Target: an effective electron mass of 0.395 mₑ, within 0.020 mₑ. Candidates: 16 crystals that contain silicon. I calculate them one by one with PBE, in VASP 6.6.1. All structures had been relaxed with r2SCAN first. Each candidate's minimum direct gap, taken from earlier calculations, is shown below.

| candidate | structure | minimum direct gap (eV) |
|---|---|---|
| ZnSiN2 | R-3m | 2.8 |
| SnSiO4 | P2_1 | 3.2 |
| Si2GeO6 | C222 | 4.8 |
| LuYSi2O7 | C2 | 4.8 |
| LuInSi2O7 | C2 | 3.6 |
| SiGeO4 | P2_1 | 4.6 |
| HfSiO4 | Fmmm | 4.3 |
| HfZn4SiO8 | I-4 | 2.6 |
| LuScSi2O7 | C2 | 4.8 |
| SiCO4 | P2_1 | 6.7 |
| Si3N4 | Fd-3m | 3.5 |
| SiO2 | P6_422 | 5.9 |
| SiGeO4 | Fmmm | 4.2 |
| SiGeO4 | P321 | 4.0 |
| Zn4SiGeO8 | I-4 | 2.5 |
| Si3GeO8 | P312 | 4.8 |

Previous results for crystals that contain silicon link minimum direct gap and effective electron mass. Those with a larger minimum direct gap mostly have a larger effective electron mass, and I choose on that basis.

I start with SiGeO4 (Fmmm). Its effective electron mass comes out at 0.532 mₑ. Too high. Moving to a smaller minimum direct gap, the next choice is SiGeO4 (P321) (4.0 eV), which yields 0.575 mₑ. SiGeO4 (P321) went the wrong way, contrary to the rule of thumb. The minimum direct gap does not decide everything. The search goes on. Since the result is too high, the next candidate has a smaller minimum direct gap. Si3N4, with 3.5 eV, gives 0.386 mₑ. This is the crystal I was looking for.